The question addressed is which pressure gives Fe2Co3Au3 (Pmmm) a maximum atomic spin moment of 2.978 μB to within 0.005 μB. The answer comes from a series of PBE calculations in FLEUR MaX-R8.1. No runs can be made between the listed settings, which are 0, 4, 8 and 16 GPa.

A first calculation at 16 GPa yields 2.914 μB. With the starting setting at the edge of what is available and its result below the target, the search can only proceed in one direction. It moves to 4 GPa, where the calculation returns 2.981 μB. With this, the target of 2.978 μB is met within the tolerance, and no further runs are needed. If the results are interpolated, exactly 2.978 μB corresponds to a setting of about 4.54 GPa.